The task is to find the biaxial strain in the (0001) plane at which the maximum atomic spin moment of FeCo4Ni (P3m1) reaches 2.330 μB, within 0.007 μB. Each run is an optB88-vdW calculation in VASP. Only the settings -0.5, 0, +0.5 and +1 % are supported for runs.

The initial run is made at -0.5 % and gives 2.315 μB. With the first run at an end of the range and its value too low, only one direction is left to explore. The workflow continues with 0 %: 2.352 μB. Between -0.5 % and 0 % the result passes the target of 2.330 μB, but both values stay outside the tolerance and no further setting is available. The best result is 2.315 μB, at -0.5 %. A straight line through the two results reaches the target at about -0.30 %.